Finding the biaxial strain in the (001) plane that gives Si3Ge2SnN8 (C2) a wanted mean nearest-neighbour distance

The task in this entry is to find the biaxial strain in the (001) plane at which the mean nearest-neighbour distance of Si3Ge2SnN8 (C2) comes to 1.7912 Å, with a tolerance of 0.0010 Å. I use SevenNet-l3i5 in SevenNet. The available settings are limited to -2, -1, 0, +1 and +2 %. No other settings can be run.

The run at 0 % comes first and gives 1.7831 Å.

With the value too low at this point, I use the fact that stretching a crystal usually moves its atoms apart. Accordingly I run +2 % next, which gives 1.7970 Å.

The linear estimate through the last two points is +1.2 %. Taking the nearest available setting, +1 %, I obtain 1.7906 Å.

This result lies close enough to 1.7912 Å, and the search ends after three runs.